The task here is to find the biaxial strain in the (001) plane that brings the density of ScAl2InO6 (P2_1/c) to 4.77 g/cm³, with a tolerance of 0.01 g/cm³. The answer comes from calculations with PET-MAD-S 1.6 using UPET 0.3.1. Calculations are available only at the following settings: -1, -0.5, 0, +0.5 and +1 %.

At 0 %, the first calculation gives 4.74 g/cm³. The value so far is too low. Since stretching a crystal usually lowers its density, the next setting should lie on the side this indicates, so we try -1 %. It gives 4.80 g/cm³. A linear estimate from the last two runs puts the target at about -0.50 %. The nearest setting we can use is -0.5 %, and it gives 4.77 g/cm³. That is close enough to 4.77 g/cm³, and the search stops after three runs.

The runs described above are set out in the next table, in the same order in which they were carried out.

| strain (%) | density (g/cm³) |
|---|---|
| 0 | 4.74 |
| -1 | 4.80 |
| -0.5 | 4.77 |